There are 10 crystals of space group Cmmm that contain tellurium to choose from. The target is a density of 4.461 g/cm³, with a tolerance of 0.100 g/cm³. The candidates are calculated one after another with PBE in the unnamed code.

Each candidate has a known mean atomic mass. These values are given below.

```
candidate	mean atomic mass (u)
ScSbTe3	109.9
Si5Te	44.7
SnTe2	124.6
MoTe2	117.0
K4TeBr2	63.4
Ge3Te2S	84.2
Sn2TeO2	79.4
Ga2GeTeSe	83.7
TaBiTe4	150.1
TeSe3	91.1
```

Among crystals of space group Cmmm that contain tellurium, a higher mean atomic mass mostly goes with a higher density. This is known from earlier results. It helps us choose the next candidate.

For the first run, I chose Si5Te. Its calculated density is 3.415 g/cm³.

The result falls short of the target. The next crystal needs a higher mean atomic mass. K4TeBr2 fits this with 63.4 u. Its result is 2.308 g/cm³.

The rule of thumb did not work for K4TeBr2. Its result moved away from the target. Clearly, the mean atomic mass is not the only factor. The search goes on. Since the value is too low, the search moves to a higher mean atomic mass. The next candidate is ScSbTe3, with 109.9 u. It gives 4.523 g/cm³.

The target of 4.461 g/cm³ is met within the tolerance. The search over crystals took three runs.